This entry records a search for the biaxial strain in the (0001) plane at which ZrHf2Cr2N5 (R3m) has a volume per atom of 10.45 Å³, to within 0.01 Å³. All runs use PBEsol in VASP. Only the settings 0, +0.5, +1 and +1.5 % were available for the calculations.

The series began at 0 %, with a result of 10.31 Å³.

It is known that stretching a crystal usually gives it more volume. As the present value is too low, the search moved to +0.5 %, which gave 10.37 Å³.

The last two results, joined by a straight line, indicate roughly +1.17 %. At +1 %, the closest setting, the result was 10.43 Å³.

Since the last step did not go far enough, +1.5 % was tried next. The result was 10.49 Å³.

No available setting gives a result within the tolerance. The two settings on either side of the target of 10.45 Å³ are +1 % and +1.5 %, and the closer of them is +1 %, which gave 10.43 Å³. Linear interpolation between their results indicates a setting of about +1.17 %.